The question is which strain along [11-20] under uniaxial stress brings the volume per atom of MgZnSi2O6 (R3) to 8.933 Å³, within 0.007 Å³. Each run uses PET-OMAD-S in UPET. Runs can be made at -3.6, -2.4, -1.2 and 0 % and at no other settings.

The search starts at -3.6 % and gets 8.790 Å³. The current value is too low. As stretching a crystal usually gives it more volume, the search steps to -2.4 % and obtains 8.835 Å³. On a straight line through the last two points, the target lies at about +0.2 %. A run at the nearest setting, 0 %, gives 8.934 Å³. That meets the target of 8.933 Å³ within tolerance. The search stops here, after three runs.